Which of 12 crystals that contain magnesium has a minimum direct gap of 1.278 eV, to within 0.100 eV? Each candidate is calculated in turn with WC in Elk 10.4.9. Before these calculations, the structures had been relaxed using PBE. For each candidate, the mean atomic mass is known in advance:

```
candidate          structure  mean atomic mass (u)
Mg3Zn2O5              I4/mmm                  28.4
MgCdTe2                 P3m1                  98.0
MgCd3Se4                Amm2                  84.7
MgO                 P6_3/mmc                  20.2
MgZnSe2                 R-3m                  61.9
MgZn2CdSe4             P-42m                  72.9
MgPb2SeS2               Immm                  97.0
MgCdS2                  P3m1                  50.2
MgCdSe2                 P3m1                  73.7
NaMgAs                P4/nmm                  40.7
KMgF3       cubic perovskite                  24.1
MgZn3S4                 Pmm2                  43.6
```

Among crystals that contain magnesium, a higher mean atomic mass has mostly gone with a smaller minimum direct gap in earlier results. The search uses this to pick the next candidate.

KMgF3 is tried first and gives 7.200 eV.

Since this lies above the target, the next candidate is MgPb2SeS2, with a higher mean atomic mass of 97.0 u. It gives 1.272 eV.

This is the crystal that matches 1.278 eV, so the search finishes here.